At which biaxial strain in the (001) plane does Ti2ZnPd (P4/mmm) have a minimum optical phonon frequency of 104.1 cm⁻¹? We accept a deviation of 1.0 cm⁻¹. The calculations use PBEsol in VASP. Pick the setting from this list: -3, -2, -1 and 0 %. Other values cannot be run.

We start at 0 %. The result is 118.9 cm⁻¹. The first run used the setting at one end of the range, and its value is too high. Only settings on one side are left. The next run uses -1 %. It gives 111.2 cm⁻¹. A straight line through the last two points crosses the target near -1.9 %. The closest setting we can run is -2 %. It gives 104.3 cm⁻¹. We are close enough to 104.1 cm⁻¹ now, so we stop. In total we made three runs.